At which biaxial strain in the (001) plane does the volume per atom of CdSn3O4 (C2/m) reach 17.11 Å³, within 0.03 Å³? Calculations with rev-vdW-DF2 in VASP answer this. Values are available at 0, +1.2, +2.4 and +3.6 %. Other settings have no entries.

Run 1 is at +2.4 %. The result is 16.94 Å³.

The value so far is too low. Since stretching a crystal usually gives it more volume, the next run uses +3.6 %. It gives 17.12 Å³.

This matches the target of 17.11 Å³ within the tolerance. The search stops after two runs.

The runs can be interpolated. This puts exactly 17.11 Å³ at about +3.53 %.